We searched 11 crystals of space group Pm-3n for one with a volume per atom of 14.8 Å³, within 0.7 Å³, calculating the volume per atom of each candidate in turn with PBEsol in the unnamed code.

The following table lists the mean atomic mass, already known for each candidate.

```
candidate	mean atomic mass (u)
GaN	41.87
Mo3Si	78.98
Nb3Au	118.92
SrB3C3	22.30
Ca	40.08
I	126.90
Sn	118.71
Nb3Sn	99.36
Y	88.91
Si	28.09
Ti3Hg	86.05
```

We used a trend seen in earlier results for crystals of space group Pm-3n: a higher mean atomic mass mostly went with a larger volume per atom.

1. The calculation for the first candidate, Nb3Au, gave 17.3 Å³.
2. With the result too high, we chose Sn, whose mean atomic mass of 118.71 u was lower. Its calculation gave 26.9 Å³.
3. With Sn, the result moved away from the target although the rule of thumb suggested otherwise, so the mean atomic mass was not the only factor at work. The search continued. With the result too high, we chose Ti3Hg, whose mean atomic mass of 86.05 u was lower. Its calculation gave 16.8 Å³.
4. A straight line through the last two results put the target at a mean atomic mass of about 79.58 u. Of the candidates left, Mo3Si came nearest, at 78.98 u, and it gave 14.4 Å³.

With this result close enough to 14.8 Å³, the search among the crystals was complete.